Goal: find the pressure at which the band gap of NbBiO4 (I-4m2) equals 0.826 eV to within 0.020 eV. Method: PBE calculations in Quantum ESPRESSO. For this question, the set of allowed settings is fixed: 0, 5, 10, 15 and 20 GPa.

We start at 0 GPa. The result is 1.093 eV.

The result of the first run, made at the edge of the range of settings, was above the target. This leaves settings on one side only. Of these, 10 GPa is run next, with the result 0.837 eV.

This result is within the tolerance, and the search ends after two runs.